**Choice of the pressure for a prescribed lattice parameter b of KScSn2O6 (Amm2)**

Calculations with PET-OMat-S+D3(BJ) (UPET 0.3.1) are used to find the pressure that brings the lattice parameter b of KScSn2O6 (Amm2) to 5.588 Å, within 0.009 Å. Calculations are available only at the following settings: 0, 4, 8 and 16 GPa.

The search starts at 0 GPa, giving 5.671 Å. It is known that pressure usually shortens the lattice parameters. As the value so far is too high, the search moves to 8 GPa, which gives 5.571 Å. The target lies between the results at 0 GPa and 8 GPa. The intermediate setting 4 GPa gives 5.617 Å. No available setting reproduces 5.588 Å within the tolerance. The results for 4 GPa and 8 GPa, which are neighbours, lie on either side of it. Of the two, 8 GPa is closer, at 5.571 Å. A linear estimate between them gives about 6.5 GPa.

The complete run sequence, in order of execution, is given below.

| pressure (GPa) | b (Å) |
|---|---|
| 0 | 5.671 |
| 8 | 5.571 |
| 4 | 5.617 |